**The Young's modulus of crystals that contain lead and a search for a target value**

We look for a Young's modulus of 229.3 GPa, within 8.0 GPa, among 12 crystals that contain lead. The Young's modulus is calculated with PBEsol in GPAW, one candidate at a time.

Here is the volume per atom of each candidate, as found in earlier calculations.

| candidate | structure | volume per atom (Å³) |
|---|---|---|
| SnPbTeS | R3m | 28.0 |
| RbPbBr3 | cubic perovskite | 40.1 |
| SnPb3Te4 | Cmmm | 32.6 |
| KPbBr3 | cubic perovskite | 40.2 |
| CsPbBr3 | cubic perovskite | 40.3 |
| ZrPbSeO2 | P4/mmm | 18.5 |
| SnPb3S4 | Pm-3m | 25.2 |
| Ba3PbO | Pm-3m | 32.1 |
| SnPbTe2 | R-3m | 32.1 |
| Cd3PbTe4 | Pm-3m | 28.3 |
| BaSn2PbO6 | Fm-3m | 13.7 |
| HfPbO3 | cubic perovskite | 14.0 |

Among crystals that contain lead, a larger volume per atom mostly goes with a lower Young's modulus, according to earlier results. That helps us pick the next candidate. We start with CsPbBr3. The result is 23.2 GPa. We are below the target. So we look for a smaller volume per atom. BaSn2PbO6, at 13.7 Å³, gives 233.4 GPa. This is the crystal we were looking for.